# Finding the biaxial strain in the (0001) plane that gives MnS (R-3m) a chosen density

This search looks for the biaxial strain in the (0001) plane that gives MnS (R-3m) a density of 4.57 g/cm³, to within 0.01 g/cm³. Each run is a PBEsol calculation in GPAW. Calculations are available only at -3.6, -2.4, -1.2 and 0 %.

The first run is made at 0 %. The result is 4.51 g/cm³.

So far the value was too low. The search moved to -1.2 % because stretching a crystal usually lowers its density. This run gave 4.57 g/cm³.

The value is within the tolerance of the target, so the search stopped.